This part of the report searches for the pressure that gives SiGeO4 (P2_1) a density of 3.246 g/cm³, within 0.040 g/cm³, based on calculations with PBEsol in Quantum ESPRESSO 7.5. Only the settings 0, 2, 4 and 8 GPa were available for the runs.

I started with a run at 4 GPa, which gives 3.369 g/cm³. Physics gives a clear hint here: pressure raises the density. With the value too high, the next setting to try was 0 GPa, and it produced 2.928 g/cm³. According to a straight line through the last two points, the target lies at about 2.9 GPa. The nearest setting that can be used is 2 GPa, which gives 3.177 g/cm³. Neither 2 GPa nor 4 GPa meets the tolerance, although the target of 3.246 g/cm³ lies between their results and the two settings are neighbours. The closest result is 3.177 g/cm³, from 2 GPa. Drawing a straight line between both results gives about 2.7 GPa for the target.